## Crystals that contain indium screened for a target band gap

We search 12 crystals that contain indium for one whose band gap equals 3.550 eV within 0.100 eV. Each candidate requires a calculation with HSE06, carried out in VASP. The geometries entering these calculations come from an earlier relaxation with PBEsol.

The table below lists the candidates together with their mean atomic mass, which is already known.

| candidate | mean atomic mass (u) |
|---|---|
| In2BAs3 (P3m1) | 77.54 |
| InP (wurtzite) | 72.90 |
| GaIn3P4 (Pmm2) | 67.26 |
| AlInTe2 (Pnma) | 99.25 |
| AlIn3N4 (Pm) | 53.43 |
| In2BSbAs2 (Imm2) | 85.34 |
| GaIn2P3 (I-4m2) | 65.38 |
| GaInBi2 (P-4m2) | 150.63 |
| Al4InSb2As3 (R3m) | 69.10 |
| AlGaInSb3 (P1) | 96.13 |
| In5Cl9 (R-3c) | 63.80 |
| AlInBN3 (P2_1) | 32.44 |

Among crystals that contain indium, a higher mean atomic mass has mostly been found together with a smaller band gap in earlier results. The search makes use of this. For Al4InSb2As3, taken first, the result is 1.173 eV. The result falls short of the target. The next candidate therefore has a lower mean atomic mass: AlInBN3 (32.44 u), which gives 3.601 eV. With this value the target of 3.550 eV is met within the tolerance, and this crystal is taken as the one sought.